Looking for the biaxial strain in the (0001) plane that puts the volume per atom of HfS2 (CdI2 type) at 21.2 Å³ to within 0.1 Å³, using PBE+D3(BJ) calculations in VASP. The available settings are limited to -3, -2, -1 and 0 %, and the answer must be sought among these.

Starting point 0 %, result 21.5 Å³.

With the value too high and knowing that stretching a crystal usually gives it more volume, we step over to −1 %. That run gives 21.2 Å³. That matches 21.2 Å³ within the tolerance. Search finished.